**Search over biaxial strain in the (111) plane for a set volume per atom of LaNbAlPbO6 (F-43m)**

Search for the biaxial strain in the (111) plane that brings the volume per atom of LaNbAlPbO6 (F-43m) to 12.346 Å³, within 0.020 Å³, using PBE calculations in the unnamed plane-wave code. Only -1, 0, +1 and +2 % can be run, and nothing else is available.

Began at +1 % and got 12.442 Å³. As the value is too high and stretching a crystal usually gives it more volume, the search moves to 0 %. This gives 12.344 Å³. This is close enough to 12.346 Å³, so the search ends here, after two runs. The runs, interpolated, would give exactly 12.346 Å³ at about +0.02 %.